For ZrCuHg2 (F-43m), the biaxial strain in the (001) plane is to be found at which the Fermi velocity equals 5.775 ×10⁵ m/s within 0.020 ×10⁵ m/s. To this end, a series of calculations is performed in Quantum ESPRESSO with PBEsol. Runs were possible at 0, +1, +2 and +3 % only, and the discussion below is confined to these settings.

The first calculation, at 0 %, gives 5.839 ×10⁵ m/s. With the initial run placed at the end of the range and its result lying above the target, every remaining candidate setting lies on a single side. Of these, +1 % is taken next, and it gives 5.774 ×10⁵ m/s. With this result, the target of 5.775 ×10⁵ m/s is met within the tolerance, and the search concludes after two runs. An interpolation between the runs places the exact value of 5.775 ×10⁵ m/s at approximately +0.98 %.